# Matching a wanted band gap across crystals that contain indium

This workflow searches 15 crystals that contain indium for one whose band gap equals 0.365 eV to within 0.090 eV, calculating candidates one after another with LDA in CP2K. These calculations start from structures relaxed in a preceding step with PBEsol.

The following table lists the known mean atomic mass of each candidate.

| candidate | mean atomic mass (u) |
|---|---|
| Sc2GaInO6 (R3) | 37.04 |
| ZrInAgTe3 (P2_1/m) | 116.12 |
| ScGa2In3N6 (Cm) | 51.08 |
| ZrInCdNi2 (Cmmm) | 87.17 |
| Sc3In (Cu3Au type) | 62.42 |
| Sc2InN3 (C2/m) | 41.13 |
| ScAl4InN6 (P3m1) | 29.31 |
| Al2GaInN4 (P-42m) | 36.82 |
| InAsO4 (P3_121) | 42.29 |
| GaIn2BN4 (P3m1) | 45.78 |
| InCuSeS (P1) | 72.35 |
| GaInN2 (P-4m2) | 53.14 |
| InBi2N3 (P-3m1) | 95.80 |
| Al2In4Sb2PN3 (Pm) | 69.15 |
| YSc2In3N6 (Cm) | 50.61 |

For crystals that contain indium, a higher mean atomic mass has mostly been found together with a smaller band gap in earlier results. The search uses this to decide which candidate to calculate next.

1. Beginning with ZrInAgTe3, the workflow obtains a band gap of 0.000 eV.
2. Since the result lies below the target, a crystal with a lower mean atomic mass is taken next: InBi2N3, at 95.80 u, which gives 0.000 eV.
3. This is too low, so the next candidate should have a lower mean atomic mass. The choice is ZrInCdNi2, whose mean atomic mass is 87.17 u, and it gives 0.000 eV.
4. The result falls short of the target, so the search moves to InCuSeS, whose mean atomic mass of 72.35 u is lower. It gives 0.000 eV.
5. With the last result too low, Sc3In is chosen next for its lower mean atomic mass of 62.42 u. Its calculation gives 0.000 eV.
6. Since the result lies below the target, a crystal with a lower mean atomic mass is taken next: GaInN2, at 53.14 u, which gives 0.319 eV.

This crystal satisfies the target within the tolerance, which ends the search after six runs.